# Finding the pressure that gives MnCdO2 (R-3m) a chosen density

The aim is to find the pressure at which MnCdO2 (R-3m) has a density of 7.10 g/cm³, within 0.03 g/cm³. The runs use PBE in VASP. Runs can be made at 0, 5, 10 and 15 GPa only.

At 0 GPa, the first result is 6.68 g/cm³. So far the value was too low. The search moved to 5 GPa because pressure raises the density. This run gave 6.91 g/cm³. A linear estimate from the last two runs puts the target near 9.1 GPa. The closest setting is 10 GPa, which gives 7.11 g/cm³. This is close enough to the target. The search took three runs in all.